# The formation energy of Mo2TeS3 (single layer) as a function of share of S replaced by Se, with a search for a target value

For Mo2TeS3 (single layer), I want the share of S replaced by Se that puts the formation energy at -0.581 eV/atom, within 0.010 eV/atom. The runs use PET-OMAD-S in UPET. Runs were possible only at 0, 16.7, 66.7, 83.3 and 100 %, so the answer is limited to these settings.

Starting at 16.7 %, I get -0.741 eV/atom. As the value is too low and one run leaves the direction open, my second run is at 66.7 %, with -0.644 eV/atom. A linear estimate gives about 99 %. The nearest setting to that is 100 %, where the result is -0.582 eV/atom. With this, the search is done. The result is within the tolerance, and it took three runs.